Among 8 crystals of space group I4mm, we look for one whose formation energy lies within 0.06 eV/atom of −1.94 eV/atom. The calculations use SIESTA at the revPBE level, one candidate at a time.

For reference, the table below lists the volume per atom of every candidate, taken from earlier calculations.

```
candidate	volume per atom (Å³)
LaNiPtSi2	17.9
LuNiPtSi2	16.3
WSnO5	19.7
SrZnOsO4	13.6
HfMoO5	19.8
VWO5	17.1
NbMoO5	18.8
TiWO5	18.0
```

Among crystals of space group I4mm, a larger volume per atom has mostly gone with a lower formation energy in earlier results. The search uses this to decide which candidate to try. For the first candidate, TiWO5, the result is −2.31 eV/atom. Since the value is too low, LuNiPtSi2 is tried next because of its smaller volume per atom of 16.3 Å³. Its result is −0.75 eV/atom. A straight line through the last two results puts the target at a volume per atom of about 17.6 Å³. Of the remaining candidates, LaNiPtSi2 comes closest (17.9 Å³), and it gives −0.82 eV/atom. After three runs, the workflow stops without finding a suitable crystal. The rule that guided the search, taken together with the values obtained, places the required volume per atom between 17.9 Å³ and 18.0 Å³. No untried candidate lies within that interval. The nearest value came from TiWO5, with −2.31 eV/atom.